Among 12 point defects in crystals that contain molybdenum, we want one with a change in volume per atom of 2.435 %, accepting a deviation of up to 0.200 %. The candidates are run one by one with PBE+D3(BJ) in GPAW 26.7.0. The table below lists the distance to the site's neighbours of each candidate, taken from earlier calculations.

```
candidate    crystal structure                      defect  mean distance to neighbours (Å)
TaW2MoS8                  Pmm2  Sb-doped, cell of 24 atoms                           2.5772
MoTeSe                    Pmma  Bi-doped, cell of 24 atoms                           2.9288
TaMoSe3S                  P3m1                     8.33% P                           2.4647
WMo3Se2S6                 Pmm2  Br-doped, cell of 24 atoms                           2.6069
Mo2TeSe3                Pmn2_1  Sb-doped, cell of 24 atoms                           2.8311
W3MoS8                    Pmm2   P-doped, cell of 24 atoms                           2.4192
TaMoSe4                  P-6m2   W-doped, cell of 24 atoms                           2.5452
Mo4Se5S3                  P3m1   P-doped, cell of 36 atoms                           2.4408
Mo4Te3Se2S3               P3m1  Re-doped, cell of 36 atoms                           2.6053
W3MoSeS7                  P3m1  Br-doped, cell of 48 atoms                           2.6364
Ta2Mo2SeS7                P3m1  Cl-doped, cell of 36 atoms                           2.5134
WMoS4                    P-6m2                     6.25% P                           2.4117
```

For point defects in crystals that contain molybdenum, previous results suggest that the distance to the site's neighbours and the change in volume per atom tend to rise together: a larger distance to the site's neighbours mostly means a larger change in volume per atom. The search makes use of this. The first candidate is P-doped W3MoS8, and its change in volume per atom comes out as −0.895 %. The result is below the target, which points to a crystal with a larger distance to the site's neighbours. Next is Br-doped W3MoSeS7 (2.6364 Å), giving 0.076 %. Too low. We therefore moved to a larger distance to the site's neighbours and took Sb-doped Mo2TeSe3, with 2.8311 Å. It yields 3.403 %. The search has ended without a match. Taken together, the results so far and the rule that guided the search place the wanted crystal at distance to the site's neighbours between 2.6364 Å and 2.8311 Å, but none of the untried candidates falls in that range. The nearest result came from Sb-doped Mo2TeSe3, at 3.403 %.